**Selecting one of the crystals of space group P-3m1 by its density of states near the Fermi level**

Which of 10 crystals of space group P-3m1 has a density of states near the Fermi level of 0.45 states/eV per atom, within 0.02 states/eV per atom? We calculate the density of states near the Fermi level with r2SCAN in VASP, one candidate at a time. The atomic positions and cells were first relaxed with rVV10. The mean atomic mass is already known for each candidate. The table lists it.

| candidate | mean atomic mass (u) |
|---|---|
| B2AsN | 27.6 |
| B2SbN | 39.3 |
| B2PN | 16.7 |
| VSe2 | 69.6 |
| NbSe2 | 83.6 |
| Ga2Ge2Te5 | 102.5 |
| AlInAs2 | 72.9 |
| CrSe2 | 70.0 |
| TiSe2 | 68.6 |
| V2Ge2Te5 | 98.3 |

Earlier results for crystals of space group P-3m1 show that a higher mean atomic mass mostly goes with a higher density of states near the Fermi level. This guides the choice.

1. First candidate: NbSe2. Result: 0.62 states/eV per atom.
2. Too high. We move to a lower mean atomic mass and pick TiSe2, whose mean atomic mass is 68.6 u. This gives 0.20 states/eV per atom.
3. A straight line through the last two results puts the target at a mean atomic mass of about 77.5 u. Of the remaining candidates, AlInAs2 comes nearest (72.9 u). It gives 0.44 states/eV per atom.

This is the crystal we wanted. It took three runs.